# Determination of the share of Bi replaced by Sb that yields a prescribed lattice parameter c in GaInBiAs (R3m)

For GaInBiAs (R3m), the share of Bi replaced by Sb giving a lattice parameter c of 21.19 Å within 0.02 Å is searched for, using PBEsol as implemented in VASP. The settings considered here are restricted to 0, 25, 50, 75 and 100 %.

The search is begun at 25 %, where 21.42 Å is found.
As the value lies above the target and one run alone does not indicate the trend, 0 % is tried next, giving 21.48 Å.
Since the value departed from the target, the direction is reversed and 50 % is examined, giving 21.33 Å.
A straight line through the last two runs reaches the target at about 97 %. The nearest available setting, 100 %, gives 21.16 Å.
The target lies between the results at 50 % and 100 %, so 75 % is tried next, giving 21.24 Å.
None of the available settings reproduces 21.19 Å within the tolerance. It lies between the values for the adjacent settings 75 % and 100 %, of which 100 % is the closer, with 21.16 Å. A straight line through both results reaches the target at approximately 91 %.